I searched 10 films that contain sodium for an ionisation energy of 3.340 eV, with a tolerance of 0.100 eV, calculating one candidate at a time with PBE in CP2K. For each candidate, the band gap is known from earlier calculations and is shown below.

```json
[
  {"candidate": "K2NaCl3(11-20)", "crystal structure": "P-3m1", "film": "8.6 Å", "band gap (eV)": 4.29},
  {"candidate": "Na3P(0001)", "crystal structure": "P6_3/mmc", "film": "4.4 Å", "band gap (eV)": 0.48},
  {"candidate": "Na2La2Sb2O(100)", "crystal structure": "Imm2", "film": "9.4 Å", "band gap (eV)": 0.34},
  {"candidate": "NaTaO3(001)", "crystal structure": "Pnma", "film": "8.3 Å", "band gap (eV)": 2.28},
  {"candidate": "NaLiCl2(110)", "crystal structure": "–", "film": "7 Å, Na at the surface", "band gap (eV)": 4.51},
  {"candidate": "Na3PSe4(100)", "crystal structure": "P-42_1c", "film": "18.4 Å", "band gap (eV)": 1.23},
  {"candidate": "NaLaO2(001)", "crystal structure": "I4_1/amd", "film": "11.4 Å", "band gap (eV)": 2.26},
  {"candidate": "KNa2AuO2(001)", "crystal structure": "Pnnm", "film": "7.9 Å", "band gap (eV)": 1.12},
  {"candidate": "Cs3Na6B3S2O7(100)", "crystal structure": "–", "film": "9 Å, S at the surface", "band gap (eV)": 1.64},
  {"candidate": "NaSrP(10-10)", "crystal structure": "P-62m", "film": "20.0 Å", "band gap (eV)": 0.63}
]
```

In earlier results for films that contain sodium, the ones with a larger band gap mostly had a higher ionisation energy, which is what I used here. The first candidate is NaLiCl2(110), and its ionisation energy comes out as 6.040 eV. With the value too high, the next candidate is NaLaO2(001), with a smaller band gap (2.26 eV). It yields 3.296 eV. This crystal is the one I was searching for.